A search among crystals of four elements for a prescribed effective hole mass

The aim is to identify, from 13 crystals of four elements, a crystal whose effective hole mass equals 0.243 mₑ with a tolerance of 0.030 mₑ. Candidates are calculated one after another with WC in GPAW. The crystal structures had previously been relaxed with PBEsol. Earlier calculations provide the minimum direct gap for every candidate, as summarised in the following table.

```json
[
  {"candidate": "Ga2InAs2P (I-4m2)", "minimum direct gap (eV)": 0.355},
  {"candidate": "Y2ScAlO6 (R-3)", "minimum direct gap (eV)": 4.383},
  {"candidate": "MgZn2CdO4 (Pm)", "minimum direct gap (eV)": 0.754},
  {"candidate": "ZnPbTeSe (P3m1)", "minimum direct gap (eV)": 0.940},
  {"candidate": "Zn3Cd3SeS5 (P3m1)", "minimum direct gap (eV)": 1.108},
  {"candidate": "Zn3CdSeS3 (Pm)", "minimum direct gap (eV)": 1.468},
  {"candidate": "BeCd2Te2Se (I-4m2)", "minimum direct gap (eV)": 0.924},
  {"candidate": "Si2GeSnO8 (Cmm2)", "minimum direct gap (eV)": 2.173},
  {"candidate": "SiGeSnN4 (Cm)", "minimum direct gap (eV)": 1.087},
  {"candidate": "Ba2InSbS5 (Cmc2_1)", "minimum direct gap (eV)": 1.659},
  {"candidate": "VPb2AsO6 (Amm2)", "minimum direct gap (eV)": 1.435},
  {"candidate": "KYHf2S6 (Amm2)", "minimum direct gap (eV)": 1.231},
  {"candidate": "Zn4Te2SeS (Cm)", "minimum direct gap (eV)": 0.823}
]
```

Among crystals of four elements, previous calculations show that a larger minimum direct gap generally accompanies a larger effective hole mass. The selection is informed by this correlation.

The initial calculation, for Ga2InAs2P, returns an effective hole mass of 0.068 mₑ. As this falls short of the target, a crystal with a larger minimum direct gap is chosen next: Zn4Te2SeS, with 0.823 eV, which gives 0.250 mₑ. Agreement with 0.243 mₑ is achieved within the tolerance, identifying this crystal as the one sought.